Locating the isotropic strain at which Li2Se (antifluorite) attains a given shortest interatomic distance

For Li2Se (antifluorite), the question is which isotropic strain brings the shortest interatomic distance to 2.642 Å, within 0.005 Å. This is answered by calculations with PBE in the unnamed code. Runs are limited to -3, -2.5, -2, -1.5, -1, -0.5, 0, +0.5, +1.5, +2, +2.5 and +3 %, and no intermediate settings are available.

We begin at 0 %, which gives 2.601 Å. So far the value is too low. It is known that stretching the lattice lengthens the bonds. The search therefore moves to +0.5 %, which gives 2.614 Å. The last two results define a straight line that meets the target at about +1.58 %. At +1.5 %, the nearest setting available, the value is 2.640 Å. This lies within the tolerance, and the search is complete after three runs in total.

A summary of these runs, in the order in which they were performed, is given in the following table.

<table>
<tr><th>strain (%)</th><th>shortest distance (Å)</th></tr>
<tr><td>0</td><td>2.601</td></tr>
<tr><td>0.5</td><td>2.614</td></tr>
<tr><td>1.5</td><td>2.640</td></tr>
</table>